We look for the share of As replaced by Sb that brings the density of InAs (zinc blende) to 5.65 g/cm³ within 0.01 g/cm³, calculating with PBEsol in GPAW. The possible settings for a run are limited to 0, 25, 50, 75 and 100 %, so the answer has to be found among these values.

Starting at 50 %, the result is 5.69 g/cm³.

The value lies above the target, and a single point does not tell the direction, so we try 75 % next and obtain 5.71 g/cm³.

After a step in the wrong direction, the search reverses, and the next run at 25 % returns 5.65 g/cm³.

With this the target of 5.65 g/cm³ is met within the tolerance, and the search is complete.